# The Young's modulus of crystals that contain aluminium: a targeted screening

Which of 11 crystals that contain aluminium has a Young's modulus of 40.55 GPa, within 10.00 GPa? We calculate the Young's modulus one candidate at a time with PET-OMat-S+D3(BJ) in UPET 0.3.1.

Values of the volume per atom from earlier calculations are available for all candidates and appear in the table that follows.

\begin{tabular}{lr}
\hline
candidate & volume per atom (Å³) \\
\hline
Al3Ga5Te8 (P3m1) & 30.024 \\
ZnAlInSe4 (I-4) & 24.955 \\
AlGa4InAs6 (R3) & 23.779 \\
AlGa2BN4 (P-42m) & 9.638 \\
Sc4Al2GaN7 (R3m) & 10.124 \\
Cs2NaAlCl6 (Fm-3m) & 27.047 \\
Al3Ga2InP6 (Cm) & 21.002 \\
AlGaInAs3 (Pm) & 24.637 \\
AlIn4AsP4 (Cm) & 24.870 \\
Al2InSbAs2 (I-4m2) & 26.678 \\
Al3Ga4InN8 (R-3m) & 9.495 \\
\hline
\end{tabular}

Among crystals that contain aluminium, a larger volume per atom has mostly gone with a lower Young's modulus in earlier results, which helped direct the search.

The first candidate is Sc4Al2GaN7, whose Young's modulus comes out as 332.75 GPa.

To bring the result down, we choose a crystal with a larger volume per atom, Cs2NaAlCl6 at 27.047 Å³, which gives 35.84 GPa.

Since this result lies within the tolerance, the crystal is the one sought, and no further candidates were needed.